# Searching crystals of three elements for a given maximum zone-centre phonon frequency without LO shift

Here the search is over 14 crystals of three elements for a maximum zone-centre phonon frequency without LO shift of 576.38 cm⁻¹, allowing 20.00 cm⁻¹. The calculations are done one at a time with r2SCAN in the unnamed plane-wave code. Here is the mean nearest-neighbour distance for each candidate, taken from earlier calculations:

\begin{tabular}{lrr}
\hline
candidate & structure & mean nearest-neighbour distance (Å) \\
\hline
Ti2TaAl5 & P4/mmm & 2.7726 \\
CuBSe2 & I-42d & 2.1624 \\
In3As2P & Pmm2 & 2.5979 \\
Si5GeN8 & I-4 & 1.7457 \\
Gd2Ti2O7 & Fd-3m & 2.0299 \\
Ga2BiN3 & P3m1 & 2.0409 \\
Lu2Ga8Cu & P4/mmm & 2.7203 \\
BaTiO3 & R-3 & 2.0475 \\
Ga4As3P & Amm2 & 2.4095 \\
La5Pb3C & P6\_3/mcm & 3.0721 \\
InNi4Ge3 & Im-3m & 2.5841 \\
TiMoN & I4\_1md & 2.0616 \\
In4SbP3 & R3m & 2.5867 \\
YPtSb & half-Heusler & 2.8512 \\
\hline
\end{tabular}

Earlier results for crystals of three elements suggest that a larger mean nearest-neighbour distance usually goes with a lower maximum zone-centre phonon frequency without LO shift, and we use that to guide the choice.

For the first calculation I took Gd2Ti2O7. The result is 767.94 cm⁻¹.

The value is above the target. A crystal with a larger mean nearest-neighbour distance is needed, so I took CuBSe2 (mean nearest-neighbour distance of 2.1624 Å), and it gives 578.62 cm⁻¹.

This crystal matches the target within tolerance, which ends the search.